Find, among 12 crystals that contain palladium, one with a density of 4.024 g/cm³ within 0.300 g/cm³. Each candidate is calculated in turn with mBEEF in VASP 6.6.1.

The candidates, with their known mean atomic mass:

| candidate | structure | mean atomic mass (u) |
|---|---|---|
| Sr2ZrPdO6 | Fm-3m | 46.89 |
| InPd7 | Fm-3m | 107.47 |
| AgPd | Pmmn | 107.15 |
| ScPdP | half-Heusler | 60.78 |
| Ti2MnAl2FePd2 | P-4m2 | 59.17 |
| Cu3Pd | P6_3/mmc | 74.26 |
| InPd3 | Cu3Au type | 108.52 |
| Mg7Pd3 | Im-3m | 48.94 |
| PdGe | zinc blende | 89.53 |
| In2Au2Pd | P-3m1 | 146.00 |
| TaPd | P4/nmm | 143.69 |
| ScPdAs | half-Heusler | 75.43 |

Earlier results for crystals that contain palladium show that a higher mean atomic mass mostly goes with a higher density. This guides the choice.

We start with ScPdAs: 6.668 g/cm³. The result is above the target, so we move to a lower mean atomic mass and take Mg7Pd3, at 48.94 u. Result: 4.136 g/cm³. So Mg7Pd3 is the crystal sought: 4.136 g/cm³, found after two runs.